For Ir2Si2Ge (I4/mmm), the biaxial strain in the (001) plane was sought at which the calculated density equals 10.53 g/cm³ within 0.01 g/cm³. All runs used PBEsol in Quantum ESPRESSO. Runs are restricted to 0, +0.75, +1.5 and +2.25 %.

Starting at 0 %, the calculation yields 10.79 g/cm³. The value obtained so far is too high. Since stretching a crystal usually lowers its density, the next run uses +1.5 %, which gives 10.61 g/cm³. A linear estimate from the last two points puts the target near +2.17 %, so the next run is at +2.25 %, the closest available setting. It yields 10.53 g/cm³. Since this is within the tolerance, no further runs are needed, and the search is complete after three runs.

Below, the complete set of runs described in this section is given in the sequence in which they were made.

```
strain (%)  density (g/cm³)
0                     10.79
1.5                   10.61
2.25                  10.53
```